Tuning of the mean nearest-neighbour distance of Zn4SeS3 (Cm) by share of Zn replaced by Cd

At which share of Zn replaced by Cd does the mean nearest-neighbour distance of Zn4SeS3 (Cm) come to 2.453 Å, within 0.010 Å? This is answered by optB88-vdW calculations carried out in CP2K 2026.2. Runs are restricted to 0, 25, 50, 75 and 100 %, and no other settings can be used.

At 25 %, a value of 2.408 Å is obtained. The value is too low. To find which way to go, a run at 0 % is made, giving 2.380 Å. From a straight line through the last two results, the target is expected at about 65 %. The run at 75 %, the nearest possible, gives 2.491 Å. Linear estimation from the last two runs gives about 49 %. The run is made at 50 %, the closest available, with the result 2.449 Å. With this, 2.453 Å is matched within the tolerance after four runs, and the search is closed.